This part records a search among 14 crystals that contain antimony for a transverse speed of sound of 2.99 km/s, within 0.04 km/s. Each candidate was calculated on its own with PET-MAD-S 1.6 in UPET.

For reference, this table shows the volume per atom of each candidate from earlier calculations.

```
candidate	structure	volume per atom (Å³)
Ga3SbAs2	P3m1	24.816
Al2GaIn5Sb8	Imm2	32.771
GaInTlSb3	Imm2	33.706
Al2In3Sb4P	R3m	30.744
Ga3SbAsP	Imm2	23.803
Ga7Sb5As2	R3m	27.154
GaIn3Sb4	Pmm2	33.400
InAlSb2	R3m	32.138
BaZnPdSb2	P4/nmm	25.256
Ga2In2SbAs3	R3m	27.138
LiTa2SbN4	I-4m2	10.903
Al5Ga3Sb4As4	Pm	26.045
BaSb2	P6/mmm	36.711
AlInSbP	Pmm2	27.227
```

Among crystals that contain antimony, the earlier calculations mostly pair a larger volume per atom with a lower transverse speed of sound. I applied this rule only to crystals that contain antimony when choosing the next candidate. I started with BaZnPdSb2, whose transverse speed of sound came out as 1.85 km/s. That is too low, so I moved to a crystal with a smaller volume per atom: Ga3SbAsP, at 23.803 Å³. It gave 2.80 km/s. Since the result was too low, the next candidate needed a smaller volume per atom. I chose LiTa2SbN4, with 10.903 Å³, and got 3.01 km/s. With this result within the tolerance, the search is over after three runs, and this is the crystal I was after.